# Determination of the biaxial strain in the (0001) plane required for a target maximum atomic spin moment in FeIr3Sn4 (R3)

For FeIr3Sn4 (R3), the biaxial strain in the (0001) plane required to bring the maximum atomic spin moment to 1.775 μB, within 0.006 μB, was established by a series of PBEsol calculations with the unnamed plane-wave code. Only the settings 0, +0.8, +1.6 and +2.4 % could be sampled in the calculations.

A value of 1.667 μB resulted from the initial run at 0 %. The first run was performed at an end of the range of settings and fell short of the target. The remaining candidates therefore lay on one side only, and the calculation was repeated with +1.6 %, giving 1.727 μB.

A straight line through the last two runs reaches the target at about +2.88 %. The nearest available setting, +2.4 %, gave 1.778 μB. The deviation from the target of 1.775 μB is smaller than the tolerance, and the search was stopped at this point.

For reference, the runs discussed above are tabulated below in the order in which they were made.

```
strain (%),max. spin moment of an atom (μB)
0,1.667
1.6,1.727
2.4,1.778
```